The aim is to find the pressure at which the change in volume per atom of AlBN2 (P-6m2) reaches -4.263 %, within 0.300 %. This is determined by calculations with PBE+D3(BJ) in GPAW. Calculations are available only at the following settings: 0.5, 1, 1.5 and 2 GPa.

An initial calculation at 2 GPa yields -5.935 %. With the first run placed at the limit of the range and its value below the target, the choice of direction is fixed. The workflow proceeds to 1.5 GPa, for which the result is -4.745 %. Moving in the same direction as before, the next run is made at 1 GPa. It gives -3.395 %. The workflow reports no setting within the tolerance. The target of -4.263 % falls between the results for the adjacent settings 1 GPa and 1.5 GPa. The smaller deviation occurs at 1.5 GPa, which gives -4.745 %, and a straight-line interpolation between the two results reaches the target at about 1.32 GPa.